The mean nearest-neighbour distance of CdTe (zinc blende) as a function of share of Cd replaced by Mn

To pin down the share of Cd replaced by Mn at which CdTe (zinc blende) had a mean nearest-neighbour distance of 2.7669 Å, within 0.0020 Å, a series of PET-OMat-S runs was made in UPET. Only a fixed set of settings was available for the simulations: 0, 25, 50, 75 and 100 %.

The search began at 25 %, which gave 2.7867 Å. That was too high, and a single run could not show which way to go, so a second run followed at 50 %. It gave 2.7777 Å.

A straight line through the last two runs reached the target at about 80 %. The nearest available setting was 75 %, which gave 2.7716 Å. According to a linear estimate from the last two points, the target lay at about 94 %. The run at 100 %, the nearest setting, gave 2.7637 Å. Neither of the two neighbouring settings, 75 % and 100 %, gave a result within the tolerance, even though 2.7669 Å lay between their values. The best of them was 100 %, with 2.7637 Å. A straight line between the two results met the target at roughly 90 %.